We calculate the formation energy of 12 crystals that contain lanthanum one by one with PBEsol in SIESTA until one reaches -0.77 eV/atom within 0.10 eV/atom.

The following table shows the volume per atom of each candidate, taken from earlier calculations.

| candidate | structure | volume per atom (Å³) |
|---|---|---|
| LaMg2 | cubic Laves | 27.3 |
| LaCo2B2 | I4/mmm | 12.9 |
| LaYSi2O7 | C2 | 13.6 |
| NaLaZr2O6 | P4/mmm | 13.8 |
| LiLaO2 | R-3m | 17.8 |
| LaAsO4 | I4_1/amd | 15.1 |
| La2PN | P4/nmm | 23.7 |
| LaScAl2O6 | Imm2 | 10.3 |
| LaRu2BiO6 | R32 | 12.1 |
| LaCoSeO2 | Pmm2 | 15.5 |
| La2ScAlO6 | R-3 | 11.9 |
| LaAl3Cu | I4mm | 19.3 |

The choice follows a trend from earlier results for crystals that contain lanthanum: where the volume per atom is larger, the formation energy is mostly higher as well.

1. Our first calculation, for LaAsO4, gives a formation energy of -2.30 eV/atom.
2. We continue with La2PN, whose volume per atom is larger at 23.7 Å³, because the last result is too low. This yields -1.44 eV/atom.
3. The value falls short of the target, so we move to LaMg2, whose volume per atom of 27.3 Å³ is larger. It gives -0.12 eV/atom.

None of the untried candidates has a volume per atom between 23.7 Å³ and 27.3 Å³, the range in which the results so far and the search rule place the wanted crystal. The search therefore ends after three runs without finding it. The closest value belongs to LaMg2, at -0.12 eV/atom.